Adjusting biaxial strain in the (10-10) plane to reach a target minimum optical phonon frequency in SrGaSiH (P3m1)

Goal: find the biaxial strain in the (10-10) plane at which the minimum optical phonon frequency of SrGaSiH (P3m1) equals 131.9 cm⁻¹ to within 0.9 cm⁻¹. Method: PET-MAD-S 1.6+D3(BJ) calculations in UPET. The available settings are -2.4, -1.2, 0, +1.2 and +2.4 %. Values between them cannot be run.

Run 1 is at −1.2 % and gives 135.4 cm⁻¹. Too high. A single run does not say which way to change the setting, so the next run is at +1.2 %. It gives 126.6 cm⁻¹. A linear estimate from the last two runs puts the target near −0.2 %. We use the closest available setting, 0 %. It gives 132.2 cm⁻¹. This is within the tolerance, so the search ends.